At which pressure does the band gap of MgZnCdO3 (Cm) reach 0.841 eV, to within 0.005 eV? Calculations with PBEsol in Quantum ESPRESSO are used to find out. The choice of settings is limited to 0, 4, 8 and 12 GPa, and no further values can be calculated.

At 0 GPa, the starting point, the result is 0.805 eV. With the first run already at an end of the range and its value too low, there was just one direction left to go. Moving that way to 8 GPa gave 0.874 eV. Drawing a straight line through the last two results, we expect the target at about 4.2 GPa. The nearest setting we can use is 4 GPa. It gives 0.841 eV. This is within the tolerance of the target, and the search is complete.